## Matching a target formation energy within a set of crystals of space group Cm

We want to find which of 9 crystals of space group Cm has a formation energy of -1.64 eV/atom, within 0.04 eV/atom. We calculate the formation energy for one candidate at a time with PET-MAD-S 1.6+D3(BJ) in UPET.

Each candidate comes with a known mean atomic mass, listed in the table below.

```
candidate    mean atomic mass (u)
YScN2                       40.47
In3TeSeS                    97.18
Sc3AlInN5                   34.67
Al2In2AsN3                  50.07
TiPt2Se4S2                  90.89
Li6La2SeC2S                 37.88
Sn2SeS3                     68.76
In4SbAs2P                   95.23
Ca2Mg4Bi3P                  83.53
```

The choice follows a trend from earlier results. In crystals of space group Cm, the formation energy is mostly higher when the mean atomic mass is higher.

We begin the search with Sn2SeS3. Its formation energy comes out as -0.55 eV/atom. To bring the result down, we look for a crystal with a lower mean atomic mass. Sc3AlInN5, at 34.67 u, gives -1.62 eV/atom. That is close enough to -1.64 eV/atom, and the search ends with this crystal.